For ZrTiPb2O6 (I4/m), we looked for the biaxial strain in the (001) plane at which the density was 8.061 g/cm³, give or take 0.020 g/cm³. We ran PBEsol in Quantum ESPRESSO at one setting after another. We restricted ourselves to -1.2, 0, +1.2 and +2.4 %, because no calculations could be carried out at any other setting.

At 0 %, the first calculation gave 8.320 g/cm³. We were too high at this stage. Since stretching a crystal usually lowers its density, we moved to +1.2 %, on the side that should correct this. That run gave 8.197 g/cm³. Using a linear estimate from the last two runs, we expected the target at about +2.5 %. The run at +2.4 %, the nearest available setting, gave 8.070 g/cm³. The value lay within the tolerance, and the search was complete after three runs.